For SnSeS (P-3m1), which biaxial strain in the (0001) plane brings the maximum zone-centre phonon frequency without LO shift to 331.77 cm⁻¹, within 0.80 cm⁻¹? We calculate it with PBE+D3(BJ), using the unnamed code. The available runs are at -2.4, -1.6, -0.8 and 0 % only.

At 0 % the result is 320.72 cm⁻¹.

The first run used a setting at the end of the range. Its result was too low. Only settings on one side remain. The next run uses -0.8 %. It gives 326.21 cm⁻¹.

From the last two runs, a straight line gives about -1.61 %. Closest available is -1.6 %, which gives 331.64 cm⁻¹.

The result matches 331.77 cm⁻¹ within the tolerance, which ends the search after three runs.